Finding a target electron affinity among films that contain sulfur

The task is to find, among 11 films that contain sulfur, one with an electron affinity of 3.91 eV, within 0.05 eV. Candidates are calculated one by one with PBE in VASP. A relaxation with PBEsol preceded these calculations. We start from known values. Earlier calculations give the following band gap for the candidates:

```
candidate          crystal structure                     film  band gap (eV)
Pb6Te3Se2S(010)                 C2/m                   13.2 Å          0.730
TlBiS2(11-20)                   R-3m                    4.1 Å          1.894
ZnCd2SeS2(010)                  Imm2                   18.2 Å          1.377
Pb5SeS4(11-20)                  R-3m                    8.4 Å          1.243
Cd3TeSeS(11-20)                 P3m1                    6.5 Å          1.573
Mg2Zn2CdS5(11-20)                R3m                    3.9 Å          2.609
Zn2TeS(11-20)                   P3m1                    8.1 Å          2.043
Pb4SeS3(10-10)                  R-3m                    6.1 Å          0.432
InTlS2(11-20)                   R-3m                    7.7 Å          1.052
Ba3Ca2S5(110)                      –  11 Å, Ca at the surface          1.417
CuAgS(100)                      Cmcm                    3.9 Å          2.358
```

In films that contain sulfur, the electron affinity is mostly smaller where the band gap is larger. Earlier results show this, and we use it to choose. Start with Mg2Zn2CdS5(11-20). Result: 3.50 eV. The last result is too low. So a crystal with a smaller band gap is next: TlBiS2(11-20), with 1.894 eV. It gives 3.04 eV. With TlBiS2(11-20) the result got worse, not better. So the band gap is not the whole story. The search continues. Since the result is too low, the next candidate has a smaller band gap. This is Pb6Te3Se2S(010), with 0.730 eV. Its result: 3.92 eV. The result is within the tolerance. The search ends with this crystal.